For CsBr (rock salt), the biaxial strain in the (001) plane giving a density of 3.915 g/cm³ within 0.020 g/cm³ is sought by calculation (r2SCAN, VASP 6.6.1). The calculations can be done at -4.5, -3, -1.5 and 0 % and at no other settings.

Starting at 0 %, the result is 3.603 g/cm³. Value too low at this point. Because stretching a crystal usually lowers its density, the correction points toward -3 %. Run at -3 %: 3.801 g/cm³. A linear estimate gives about -4.7 %. Run at -4.5 %, nearest possible: 3.906 g/cm³. That meets the target: at -4.5 %, 3.906 g/cm³, after three runs.